This part of the work searches over biaxial strain in the (0001) plane for Ni3N (P6_322) until its strain normal to the plane matches -2.28 % to within 0.20 %, using PBE calculations in VASP 6.6.1. We can carry out the calculations at -2, -1, +1 and +2 %, and at no other settings.

We started at +1 % and got -1.11 %.

So far the result is too high. Since a crystal that is stretched in a plane usually gets thinner across it, we moved to +2 % next, and that gave -2.20 %.

We are now within the tolerance of the target, so no further runs are needed. In total the search took two runs.